The question addressed here is what biaxial strain in the (001) plane gives Si4Ge3C (P-43m) a density of 4.031 g/cm³, within 0.020 g/cm³. It is answered by a sequence of r2SCAN calculations in the unnamed code. Calculations are available only at the following settings: -3, -1.5, 0, +1.5 and +3 %.

Starting at 0 %, the value obtained is 3.944 g/cm³. So far the result is too low. It is known that stretching a crystal usually lowers its density. The search therefore moves to −1.5 %, which yields 4.023 g/cm³. The result is within the tolerance, so no further run is needed. In total, two runs were made.